## Among crystals of space group F-43m, a crystal with a given band gap

One at a time, 9 crystals of space group F-43m are calculated with PBE in Quantum ESPRESSO 7.5 until one shows a band gap of 4.047 eV, within 0.100 eV. For each candidate, earlier calculations give the mean nearest-neighbour distance shown in the table.

```
candidate,mean nearest-neighbour distance (Å)
BaCaYTaO6,2.216
SrLaTaZnO6,2.160
SiGeO4,1.636
TaTeS,2.595
SrLaNbZnO6,2.156
CdFe4GeO8,1.960
BaSrCrBiSe6,2.749
TiNbRuMo,2.734
RbSrLaTeO6,2.224
```

For crystals of space group F-43m, earlier results indicate that the band gap is mostly smaller where the mean nearest-neighbour distance is larger. The search uses this as a guide.

To begin with, TiNbRuMo is calculated and yields 0.000 eV. That is too low, so a crystal with a smaller mean nearest-neighbour distance comes next: CdFe4GeO8, whose mean nearest-neighbour distance is 1.960 Å. It gives 0.000 eV. Next, because the value is too low, comes SiGeO4, whose mean nearest-neighbour distance of 1.636 Å is smaller. Its result is 4.101 eV. The crystal thus meets the target within the tolerance, and the search ended.